Goal: a density of 3.462 g/cm³ (within 0.010 g/cm³) for ZnCdP2S6 (C2), to be reached by adjusting the biaxial strain in the (001) plane. All runs used PBE+D3(BJ) in VASP. The runs were limited to -2, -1, 0, +1 and +2 %. No other settings were possible.

The series began at 0 %, with a result of 3.514 g/cm³.

Since the value was too high and stretching a crystal usually lowers its density, the setting was moved to +1 %. That run gave 3.459 g/cm³.

The result lay within the tolerance, so the search stopped there.

Interpolated between runs: exactly 3.462 g/cm³ at about +0.95 %.